Sought here is the biaxial strain in the (10-10) plane at which MnFe2 (CdI2 type) attains an in-plane stress of 1.97 GPa, within 0.50 GPa, as calculated with MEAM in LAMMPS. Runs are restricted to -1.5, -0.75, +0.75 and +1.5 %, and no intermediate settings can be computed.

The search begins at −0.75 %, which gives −2.37 GPa. So far the value is too low. Since more stretching needs more tensile stress, the next setting lies on the side that corrects this, and +0.75 % gives 2.25 GPa. With 2.25 GPa at +0.75 %, the target of 1.97 GPa is met after two runs. An interpolation between the runs places exactly 1.97 GPa at about +0.659 %.